A crystal with a chosen density from among crystals of space group I-4m2

We seek, among 8 crystals of space group I-4m2, a crystal with a density of 4.9 g/cm³ to within 0.1 g/cm³. Each candidate is calculated in turn with PET-OMat-S+D3(BJ), using UPET.

The mean atomic mass is already known for every candidate and is listed in the table below.

| candidate | mean atomic mass (u) |
|---|---|
| ZnHg2Te3 | 142 |
| Al2InP3 | 44 |
| MgCd2S3 | 58 |
| Ga3Sb2As | 88 |
| MgCd2Te3 | 105 |
| ZnHg2S3 | 94 |
| Hg3Te2Se | 156 |
| MgCd4TeS4 | 73 |

For crystals of space group I-4m2, earlier results suggest a simple guide: a higher mean atomic mass usually comes with a higher density. The choice of candidates follows this rule. The search starts with Hg3Te2Se, and the result is 7.8 g/cm³. This is too high, so a crystal with a lower mean atomic mass comes next: Ga3Sb2As, whose mean atomic mass is 88 u. It gives 5.5 g/cm³. A linear estimate through the last two points gives a mean atomic mass of about 70 u for the target. The remaining candidate closest to this is MgCd4TeS4, with 73 u, and the calculation gives 4.6 g/cm³. The search ends after three runs without a crystal that meets the requirement. Both the values obtained and the guiding rule indicate that a mean atomic mass between 73 u and 88 u would be needed, yet no untried candidate has a mean atomic mass in that range. Of the crystals examined, MgCd4TeS4 came nearest, with 4.6 g/cm³.